The question now is which of 13 crystals that contain aluminium has an estimated Vickers hardness of 11.4 GPa, to within 0.5 GPa. I calculate the estimated Vickers hardness with PET-MAD-S 1.6 in UPET, one candidate at a time.

Earlier calculations give me the formation energy for each candidate, as follows.

| candidate | formation energy (eV/atom) |
|---|---|
| AlIn3Sb3As (R3m) | -0.267 |
| Al4As3P (Cm) | -0.641 |
| Al2In2SbAs3 (Pmm2) | -0.400 |
| Al2GaN3 (P3m1) | -1.320 |
| AlIn5As5P (Pm) | -0.407 |
| AlGa2Sb3 (P3m1) | -0.244 |
| Al6Sb3As2P (Cm) | -0.404 |
| AlGa3SbAs3 (Pmm2) | -0.417 |
| AlGa4BN6 (P3m1) | -0.755 |
| Al2In8Sb3AsP6 (Pm) | -0.307 |
| Al2Ga3InN6 (P31m) | -0.900 |
| AlGa3In2N6 (P31m) | -0.614 |
| Al6Sb5As (Cm) | -0.305 |

Among crystals that contain aluminium, a higher formation energy has mostly gone with a lower estimated Vickers hardness in earlier results, so I let that steer the search. The first candidate is AlGa3SbAs3. It gives 5.8 GPa. Too low, then. I move to AlGa4BN6, whose formation energy is lower at -0.755 eV/atom, and get 11.6 GPa. The result lies within the tolerance of the target, which makes this the crystal I wanted.